We want the biaxial strain in the (0001) plane at which the in-plane stress of BaCu4As2 (R-3m) reaches 1.194 GPa, within 0.300 GPa. PET-OMat-S calculations in UPET 0.3.1 answer this. We can run the calculation only at -1.6, -0.8, +0.8 and +1.6 %.

At -0.8 % the calculation gives -1.472 GPa. Physics points the way here: more stretching needs more tensile stress. With the value too low, we pick +0.8 %. The result is 1.308 GPa.

That is close enough to 1.194 GPa, and we stop here after two runs. An interpolation gives about +0.734 % for exactly 1.194 GPa.